We look for the share of Ir replaced by Co that brings the lattice parameter a of IrSi (Pnma) to 5.571 Å (tolerance 0.010 Å), calculating with PBE+rVV10L in VASP. Runs are only possible at the settings 0, 25, 50 and 100 %.

The search begins at 100 %, with a result of 5.299 Å. Since the first run already sat at the end of the range and fell short of the target, only settings on one side are left. Next is 50 %: 5.459 Å. From a linear estimate the target lies at about 15 %. Running at the nearest setting, 25 %, yields 5.521 Å. The last two runs, joined by a straight line, point to about 5 %. The closest setting we can use is 0 %, giving 5.568 Å. With this result inside the tolerance, the search is complete.